The task is to find a band gap of 1.95 eV, within 0.20 eV, among 11 crystals that contain zirconium. Candidates are calculated one at a time using LAK in VASP. Below is the formation energy of each candidate, as obtained in earlier calculations.

```
candidate	formation energy (eV/atom)
ZrHfO4 (R-3m)	-3.8053
ZrTiSi2 (P2/m)	-0.4441
ZrCdO3 (cubic perovskite)	-2.5211
Zr2SnPb3O9 (Cm)	-2.4708
Zr3GeSn2 (Cm)	-0.3703
ZrTiWSi6 (P2)	-0.3072
Zr6FeTeS (P-6)	-0.4914
SrLiZrNbO6 (F-43m)	-3.1804
ZrTiGe2O6 (Fm-3m)	-2.2189
Zr3GeO8 (P-43m)	-3.3487
SrZrO3 (cubic perovskite)	-3.6132
```

Among crystals that contain zirconium, a higher formation energy has mostly gone with a smaller band gap in earlier results, and the search uses this as a guide.

First, Zr3GeSn2: the result is 0.00 eV. The value is short of the target, so we pick Zr2SnPb3O9, whose formation energy is lower at -2.4708 eV/atom. The calculation gives 3.61 eV. The result exceeds the target. We move to a higher formation energy and take Zr6FeTeS (-0.4914 eV/atom), which yields 0.00 eV. The result falls short of the target. We move to a lower formation energy and take ZrTiGe2O6 (-2.2189 eV/atom), which yields 2.01 eV. This is within the tolerance, so this crystal is the one sought.